### Finding the pressure that gives NaYS2 (R-3m) a chosen bulk modulus

For NaYS2 (R-3m), the pressure is sought at which the bulk modulus comes to 53.17 GPa (within 0.40 GPa). The runs use PBEsol in VASP 6.6.1. Runs are possible only at the following settings: 0, 0.5, 1 and 2 GPa.

At 0 GPa the first run gives 48.99 GPa. With the first run at the edge of the range already too low, the remaining candidates all lie on one side. The next is 0.5 GPa, with 51.16 GPa. By a straight line through the last two points, the target lies at about 0.96 GPa. 1 GPa is nearest and gives 53.39 GPa. This lies within the tolerance of the target, so no further run is needed. Total: three runs.